We look for the biaxial strain in the (100) plane that gives Lu4NbAlO10 (Cc) a density of 7.317 g/cm³, to within 0.020 g/cm³, using SevenNet-l3i5 in SevenNet. The setup allows runs at -3.6, -2.4, -1.2 and 0 % and at no other settings.

Starting point 0 %. Result: 7.172 g/cm³. The value so far is too low. Since stretching a crystal usually lowers its density, the next run moves to -2.4 %, which gives 7.383 g/cm³. From the last two runs a straight line gives roughly -1.6 %. We take -1.2 % as the nearest setting. Result: 7.275 g/cm³. The target of 7.317 g/cm³ lies between the results for -2.4 % and -1.2 %, which are neighbouring settings, but neither result falls within the tolerance. The closest is -1.2 %, with 7.275 g/cm³. A straight line between the two results reaches the target at about -1.7 %. The search ends without a match.

Below, every run from this note appears in the order of execution.

| strain (%) | density (g/cm³) |
|---|---|
| 0 | 7.172 |
| -2.4 | 7.383 |
| -1.2 | 7.275 |